### The lattice parameter a of NbBrN (P3m1) as a function of share of Nb replaced by Ta

At which share of Nb replaced by Ta does the lattice parameter a of NbBrN (P3m1) reach 3.2227 Å, within 0.0020 Å? This is answered here by calculations with LDA in SIESTA. For reference, the available settings are 0, 25, 50, 75 and 100 %, and no others.

A first run is made at 0 %. The result is 3.2587 Å.
A value above the target at the outermost setting leaves settings on one side only. The next, 50 %, yields 3.2471 Å.
The value moved toward the target but did not reach it. Going further, to 75 %, gives 3.2386 Å.
Continuing in the same direction, the next run is at 100 %, with a result of 3.2230 Å.
The value is now close enough to 3.2227 Å, and the search ends after four runs.

The table below lists every run described above, in the order in which they were made.

\begin{tabular}{lr}
\hline
share replaced (\%) & a (Å) \\
\hline
0 & 3.2587 \\
50 & 3.2471 \\
75 & 3.2386 \\
100 & 3.2230 \\
\hline
\end{tabular}